The aim was to find which of 12 crystals that contain selenium had a mean nearest-neighbour distance of 2.6877 Å, within 0.0200 Å. The mean nearest-neighbour distance was calculated for one candidate at a time with TPSS in VASP 6.6.1.

For all candidates, the mean atomic mass was known beforehand:

| candidate | structure | mean atomic mass (u) |
|---|---|---|
| InAuTeSe | P3m1 | 129.6 |
| Mg2AlAgSe4 | I-42m | 62.4 |
| Mg2SeS | P3m1 | 39.9 |
| Ga2TeSe | P4/mmm | 86.5 |
| MgSe | zinc blende | 51.6 |
| SnSe | rock salt | 98.8 |
| Mg3CdSe4 | Cm | 62.7 |
| Al2TeSe | P4/mmm | 65.1 |
| Pb2Se3S | Fmm2 | 113.9 |
| Ge3SeS2 | I4/mmm | 60.2 |
| GeSe | rock salt | 75.8 |
| Ge2SeS | R-3m | 64.1 |

The search drew on earlier results for crystals that contain selenium, in which a higher mean atomic mass mostly coincided with a larger mean nearest-neighbour distance. The first candidate was Mg2SeS, with a calculated mean nearest-neighbour distance of 2.4948 Å. Below target, so the search moved to a higher mean atomic mass: Al2TeSe (65.1 u) gave 2.9611 Å. A straight line through the two latest results set the target near a mean atomic mass of 50.3 u, so MgSe, at 51.6 u, was calculated next. It gave 2.5905 Å. The last two results, joined by a straight line, pointed to a mean atomic mass of about 55.1 u. Among the remaining crystals, Ge3SeS2 was closest at 60.2 u, giving 2.6930 Å. With this result inside the tolerance, the crystal was identified and no further candidates were examined. The search used four runs.